## Search over biaxial strain in the (001) plane for a chosen density of AlGa2InO6 (Cm)

The question here is which biaxial strain in the (001) plane brings the density of AlGa2InO6 (Cm) to 5.534 g/cm³, within 0.008 g/cm³. I ran PBEsol in VASP to find it. The available runs cover 0, +0.5, +1 and +1.5 % and nothing in between.

I start at 0 % and get 5.595 g/cm³. With the value too high, I used what is known from physics: stretching a crystal usually lowers its density. That pointed me to +0.5 %, and the run gave 5.557 g/cm³. Drawing a straight line through the last two results puts the target at about +0.80 %. At +1 %, the nearest setting I can use, the result is 5.519 g/cm³. This search has no successful setting. Between the neighbouring settings +0.5 % and +1 % the result passes the target of 5.534 g/cm³, but neither run lands within the tolerance. I record +1 %, at 5.519 g/cm³, as the closest. A straight line between the two results crosses the target at about +0.80 %.